Using PBEsol in VASP, we seek the biaxial strain in the (0001) plane for which the density of In5BiSb4 (R3m) comes to 5.91 g/cm³, allowing a tolerance of 0.01 g/cm³. Because the runs could be performed only at 0, +0.8, +1.6 and +2.4 %, the search for the wanted value is restricted to these settings.

The search opens with a run at 0 %, which gives 5.97 g/cm³. The value so far was too high. Because stretching a crystal usually lowers its density, the next run used +1.6 %, which gave 5.84 g/cm³. A straight line through the last two runs reaches the target at about +0.74 %. The nearest available setting is +0.8 %, which gives 5.91 g/cm³. The value is therefore acceptable, and the search concludes after three runs in total.